Crystals of the CdI2 type screened for a target maximum zone-centre phonon frequency without LO shift

Which of 12 crystals of the CdI2 type has a maximum zone-centre phonon frequency without LO shift of 180.2 cm⁻¹, within 20.0 cm⁻¹? The maximum zone-centre phonon frequency without LO shift is calculated with r2SCAN+D3(BJ) in VASP, one candidate at a time.

For reference, the mean nearest-neighbour distance of each candidate, known from previous calculations, is tabulated here.

| candidate | mean nearest-neighbour distance (Å) |
|---|---|
| PtSe2 | 2.5139 |
| SiTe2 | 2.7108 |
| TiTe2 | 2.7620 |
| HfTe2 | 2.8776 |
| SnO2 | 2.0939 |
| NiO2 | 1.8610 |
| SiO2 | 1.7869 |
| TaO2 | 2.0701 |
| SnSe2 | 2.7125 |
| PtTe2 | 2.6997 |
| HfO2 | 2.0868 |
| PdO2 | 2.0124 |

In earlier results for crystals of the CdI2 type, the maximum zone-centre phonon frequency without LO shift is mostly lower where the mean nearest-neighbour distance is larger. This was taken as a guide for the search among crystals of the CdI2 type.

The first candidate is TiTe2. Its maximum zone-centre phonon frequency without LO shift comes out as 275.4 cm⁻¹.

The value exceeds the target. A larger mean nearest-neighbour distance is chosen, that of HfTe2 (2.8776 Å), giving 182.2 cm⁻¹.

This result meets the target of 180.2 cm⁻¹, so the crystal sought has been found, after two runs.